The biaxial strain in the (11-20) plane at which the volume per atom of HfTiMoN3 (P3m1) reaches 10.40 Å³, within 0.02 Å³, is sought by calculations with PET-OMat-S in UPET. Calculations are available for -4.5, -3, -1.5 and 0 % only.

The first calculation, at 0 %, results in 10.52 Å³. It is known that stretching a crystal usually gives it more volume. As the current value is too high, −3 % is run next and gives 10.26 Å³. From the last two runs, a straight line suggests about −1.4 %. The closest setting available is −1.5 %, which yields 10.41 Å³. The target is thus met within the tolerance after three runs.